**Fe2Co3Ni2Pd (Pmm2): shear strain between [001] and [010] required for a specified mean nearest-neighbour distance**

The task is to find the shear strain between [001] and [010] at which the mean nearest-neighbour distance of Fe2Co3Ni2Pd (Pmm2) reaches 2.506 Å, within 0.002 Å. Each run is a MACE-MPA-0 calculation in MACE. Runs are available only at the following settings: 0, +1.2, +2.4 and +3.6 %.

Starting at +3.6 %, the run returns 2.479 Å.

With the first run at an end of the range and its value too low, only one direction is left to explore. The workflow continues with +1.2 %: 2.506 Å.

This is within the tolerance of the target, and the search ends after two runs.